## Crystals of space group Cmmm screened for net spin moment per atom

Goal: find, among 13 crystals of space group Cmmm, a crystal whose net spin moment per atom is within 0.08 μB of 1.80 μB. The net spin moment per atom of each candidate is calculated separately with PBE in GPAW.

Earlier calculations give the density of states near the Fermi level of each candidate, listed below.

\begin{tabular}{lr}
\hline
candidate & DOS within 0.2 eV of the Fermi level (states/eV per atom) \\
\hline
Fe2NiPt & 0.63 \\
ZrHfCr2N4 & 0.36 \\
TaNiO4 & 0.31 \\
MnFe4Co3 & 0.60 \\
NbVSe4 & 0.78 \\
NbVO4 & 0.56 \\
NbVS4 & 0.70 \\
Zr3VN4 & 0.39 \\
Fe2CoNi & 0.92 \\
Fe3Co2Pd & 0.97 \\
Mn2AlB2 & 0.51 \\
MnFe6Pt & 1.00 \\
MnFe3 & 1.02 \\
\hline
\end{tabular}

Within crystals of space group Cmmm, earlier results link a higher density of states near the Fermi level to a larger net spin moment per atom in most cases. Candidates are chosen with this in mind.

1. Candidate 1, Fe2NiPt, yields 1.62 μB.
2. Too low. Next is NbVS4, whose density of states near the Fermi level is higher at 0.70 states/eV per atom. Result: 0.18 μB.
3. Contrary to the rule of thumb, NbVS4 lies further from the target than the previous candidate. The density of states near the Fermi level evidently does not decide the outcome alone, and the search goes on. Since the value is below the target, the next candidate has a higher density of states near the Fermi level: MnFe3 at 1.02 states/eV per atom, giving 1.82 μB.

With this result the crystal in question is found, after three runs.